The band gap of crystals that contain zinc: locating a match

We look for a crystal with a band gap of 1.2 eV within 0.1 eV among 9 crystals that contain zinc. Each candidate gets its own PBE calculation in the unnamed plane-wave code.

We start from the formation energy of the candidates, which earlier calculations provide and the following table shows.

| candidate | formation energy (eV/atom) |
|---|---|
| K4ZnSbAs (R3m) | -0.4501 |
| Li2Zn2GaSb (Pm) | -0.2651 |
| Na4Zn2CS2 (P4/mmm) | -0.0276 |
| ZnBe3Se4 (P-43m) | -0.7482 |
| Zn5Sn (R32) | 0.0910 |
| K4ZnBiAs (R3m) | -0.4101 |
| LiZnPt2 (P4/mmm) | -0.5538 |
| Zn2SiGeAs4 (I-4) | -0.1805 |
| Zn7HgSe2S6 (Cm) | -0.6930 |

Earlier results for crystals that contain zinc show that those with a higher formation energy mostly have a smaller band gap. We use this to guide the choice.

We start with Na4Zn2CS2, which gives 0.0 eV. Too low, so we turn to a lower formation energy and pick K4ZnSbAs (-0.4501 eV/atom). The result is 0.8 eV. Fitting a straight line to the last two results places the target at a formation energy of about -0.6613 eV/atom. Zn7HgSe2S6, at -0.6930 eV/atom, is the closest of those left, and its result is 1.2 eV. With this the target 1.2 eV is reached, and this crystal is our answer. The search uses three runs.